Target: a transverse strain of 0.7 % for NiBi (NiAs type), within 0.1 %, to be reached by adjusting the strain along [0001] under uniaxial stress. Runs use r2SCAN+SOC in the unnamed plane-wave code. Possible settings: -2, -1, +1 and +2 % only.

The first run, at +1 %, gives −0.4 %.

Next run: −2 %, chosen because the value is too low and a crystal that is stretched in one direction usually shrinks across it. It gives 0.7 %.

The search ends with this run, as the result lies within the tolerance.